**Crystals that contain gallium with a given effective hole mass**

The search seeks, among 14 crystals that contain gallium, one with an effective hole mass of 0.323 mₑ to within 0.020 mₑ, calculating each candidate in turn with MS2 in GPAW.

From earlier calculations, the candidates have the following minimum direct gaps.

```
candidate              minimum direct gap (eV)
GaN (zinc blende)                         1.60
TaGaPt (half-Heusler)                     1.02
Cs2AlGaS4 (C2)                            3.78
ScAlGaN3 (I4mm)                           1.21
AlGaAg2Se4 (I-4)                          1.12
Ga2CS (R3m)                               1.40
GaAlN2 (P-4m2)                            2.88
GaP (zinc blende)                         2.27
AlGa2AsP2 (P3m1)                          1.81
AlGaAg2Te4 (I-4)                          1.04
LiGaC (P6_3/mmc)                          1.68
GaAs (zinc blende)                        0.85
AlGaAg2S4 (I-4)                           1.80
GaBN2 (R3m)                               3.14
```

Earlier results for crystals that contain gallium show that those with a larger minimum direct gap mostly have a larger effective hole mass, which guides the choice of candidates. Starting with Ga2CS, the result is 0.280 mₑ. Too low, so the search turns to a larger minimum direct gap, choosing GaN (1.60 eV), which gives 0.306 mₑ. GaN gives 0.306 mₑ, meeting the target after two runs.